Target transverse speed of sound among elemental crystals

The 9 elemental crystals are searched for a transverse speed of sound of 1.82 km/s, within 0.09 km/s, by calculating one candidate at a time with PBE+D3(BJ) in CP2K.

The table lists the volume per atom of each candidate, as obtained in earlier calculations.

```
candidate     volume per atom (Å³)
Ge (diamond)                 23.26
Se (P3_221)                  24.37
Sn (I4/mmm)                  27.34
Sb (bcc)                     26.56
Ag (fcc)                     16.85
Al (fcc)                     15.74
Te (P3_221)                  32.75
C (diamond)                   5.64
Te (C2/m)                    31.74
```

In earlier results for elemental crystals, the transverse speed of sound is mostly lower where the volume per atom is larger. Candidates are chosen accordingly. For Al, the first candidate, the transverse speed of sound is 3.51 km/s. Too high. Next is Ag, whose volume per atom is larger at 16.85 Å³, giving 1.88 km/s. This crystal meets the target 1.82 km/s within the tolerance and ends the search after two runs.